Candidates are 9 films that contain gallium. Want surface energy at 1.7 J/m², within 0.1 J/m². LDA in CP2K 2026.2, one at a time. The table lists the mean nearest-neighbour distance for each candidate. These values come from earlier calculations.

| candidate | crystal structure | film | mean nearest-neighbour distance (Å) |
|---|---|---|---|
| GaAlN2(11-20) | P3m1 | 9.5 Å | 1.85 |
| GaInSbN(11-20) | R3m | 3.9 Å | 2.08 |
| AlGaPN(11-20) | R3m | 7.1 Å | 1.96 |
| GaSb(110) | zinc blende | 13.0 Å | 2.61 |
| Ga3As2P(010) | Imm2 | 17.8 Å | 2.37 |
| AlGa4Sb5(100) | Imm2 | 6.5 Å | 2.62 |
| AlGaInN3(100) | P2_1 | 9.8 Å | 1.89 |
| Al6Ga(100) | C2/m | 9.4 Å | 2.74 |
| Ga2AsP(11-20) | R3m | 3.9 Å | 2.31 |

Earlier results on films that contain gallium: as the mean nearest-neighbour distance rises, the surface energy mostly falls. A larger mean nearest-neighbour distance usually means a lower surface energy. This guides which candidate to try.

1. Started with AlGaPN(11-20). Got 0.7 J/m².
2. Too low a result points to a smaller mean nearest-neighbour distance, and GaAlN2(11-20), at 1.85 Å, is calculated next, yielding 2.3 J/m².
3. Linear estimate for mean nearest-neighbour distance: 1.89 Å. AlGaInN3(100) is closest among those left, with 1.89 Å. Value 2.1 J/m².

End of search. Going by the results and the rule used, the mean nearest-neighbour distance we want is between 1.89 Å and 1.96 Å. No candidate left to try is in that window. Nearest so far: AlGaInN3(100) (2.1 J/m²).